Finding the biaxial strain in the (0001) plane that gives GeSb4Te7 (P-3m1) the wanted band gap

The goal is a band gap of 0.313 eV for GeSb4Te7 (P-3m1), with a tolerance of 0.009 eV, and the setting we vary is the biaxial strain in the (0001) plane. Each run is a GLLB-SC calculation in GPAW. Just so it's clear, the relaxation of the structures was done earlier, with rVV10. We can only run the calculation at a fixed set of settings, namely -2, -1, 0, +1 and +2 %.

Our first setting is 0 %, and it gives 0.387 eV. The result is too high. To find out which direction helps, we make a second run at +1 %, which comes out at 0.337 eV. The last step helped but didn't get us there, so we push on to +2 %, which gives 0.292 eV. Neither +1 % nor +2 % gives a result within the tolerance of the goal, even though 0.313 eV lies between them and they are neighbours. The closer one is +2 %, which gives 0.292 eV. Interpolating linearly between the two results, we would expect to reach the target at about +1.5 %.